**Selecting among crystals that contain magnesium by effective electron mass**

Which of 8 crystals that contain magnesium has an effective electron mass of 0.11 mₑ, within 0.01 mₑ? The candidates were calculated one at a time with LDA+U in VASP to answer this. The calculations start from structures that had already been relaxed with r2SCAN.

For each candidate, the band gap is already known from previous calculations and is shown below.

```
candidate,band gap (eV)
MgZn2CdO4 (R3m),0.7
MgZnO2 (R-3m),2.8
MgZnTeSe (Cc),1.7
MgZn3Te2Se2 (C2),1.5
Mg2GeSnO6 (C2/m),2.4
SrMgO2 (Cmcm),3.5
Mg2CdWO6 (Imm2),1.7
Mg3ZnTe2Se2 (C2),1.9
```

Since earlier results for crystals that contain magnesium mostly pair a larger band gap with a larger effective electron mass, candidates were chosen with this in mind. The first calculation, for Mg2GeSnO6, gives an effective electron mass of 0.27 mₑ. The value is too high, which points to a crystal with a smaller band gap, and MgZn3Te2Se2, whose band gap is 1.5 eV, yields 0.11 mₑ. The value is close enough to 0.11 mₑ to identify this crystal as the one sought, after two runs.